We ask which of 11 crystals of four elements has a bulk modulus of 60.0 GPa, within 5.0 GPa. We compute the bulk modulus for one candidate at a time with PBE in VASP 6.6.1. For each candidate, the mean nearest-neighbour distance is known from previous calculations. These values are shown below.

| candidate | structure | mean nearest-neighbour distance (Å) |
|---|---|---|
| Ti3Pt3SiGe2 | I-4m2 | 2.57 |
| K2TaBiO6 | Fm-3m | 2.19 |
| ZnCd3Te2Se2 | Fmm2 | 2.63 |
| Al5GaAs4P2 | Cm | 2.43 |
| Ba2ZrSnO6 | P4/mmm | 2.27 |
| Sc2AlBiO6 | R3 | 2.02 |
| B4SbAsP2 | R3m | 2.02 |
| Ga4Sb2AsP | P-42m | 2.51 |
| HfTiPb2O6 | P4/mmm | 2.16 |
| HfSnTe2Se2 | C2 | 2.62 |
| SrLi3GaTe4 | P-43m | 2.80 |

Previous results on crystals of four elements indicate that the bulk modulus is mostly lower where the mean nearest-neighbour distance is larger. The search relies on this trend.

1. The first candidate is K2TaBiO6. Its bulk modulus comes out as 133.1 GPa.
2. The value lies above the target, so we move to a larger mean nearest-neighbour distance. Ga4Sb2AsP has 2.51 Å and gives 53.8 GPa.
3. We draw a straight line through the last two results. It places the target near a mean nearest-neighbour distance of 2.48 Å. The nearest remaining candidate, Al5GaAs4P2 at 2.43 Å, gives 71.4 GPa.

The search ends without a match. The results so far and the search rule place the wanted crystal at a mean nearest-neighbour distance between 2.43 Å and 2.51 Å. No untried candidate has a mean nearest-neighbour distance in that range. The closest result was that of Ga4Sb2AsP, at 53.8 GPa.